Goal: which of 11 crystals of space group R3m has a maximum zone-centre phonon frequency without LO shift of 613.2 cm⁻¹, within 20.0 cm⁻¹? Maximum zone-centre phonon frequency without LO shift calculated one candidate at a time, with PET-OMat-S in UPET. The table lists the bulk modulus for each candidate. These values come from earlier calculations.

```
candidate   bulk modulus (GPa)
ZrNbMoC2                 206.7
GaInBiSb                  34.7
MgBe3SeS3                 73.0
Si8GeC                    90.0
ZnAl4As4Se                63.5
MgCu4SeS4                 71.7
Ga5B2N7                  197.5
Cd5TeSe2S2                44.7
In4CdP4Se                 55.2
Si3GeSn4                  46.4
MgZn3CdS5                 61.0
```

We pick using a trend seen before in crystals of space group R3m. Those with a higher bulk modulus mostly have a higher maximum zone-centre phonon frequency without LO shift. The trend is not assumed beyond crystals of space group R3m.

Began with MgZn3CdS5, which gives 377.4 cm⁻¹. Under target, so higher bulk modulus next. Candidate MgBe3SeS3, bulk modulus 73.0 GPa. Result: 612.2 cm⁻¹. This is the one. We stop here.